Calculations with PBE in the unnamed code are used to find out at which biaxial strain in the (0001) plane the Fermi velocity of ZnNiSe2 (R-3m) equals 5.191 ×10⁵ m/s, to within 0.010 ×10⁵ m/s. No run can be made at settings other than -2.4, -1.6, -0.8 and 0 %.

The starting point is 0 %, and the result there is 4.920 ×10⁵ m/s. Because the first run was made at an extreme setting and came out too low, every remaining choice lies on one side of it. The workflow therefore moves to −0.8 %, and this run returns 5.014 ×10⁵ m/s.

A linear estimate from the last two results places the target near −2.31 %. The next run is therefore at −2.4 %, the closest setting available, and it gives 5.192 ×10⁵ m/s. With this result inside the tolerance, the workflow stops, having used three runs in total.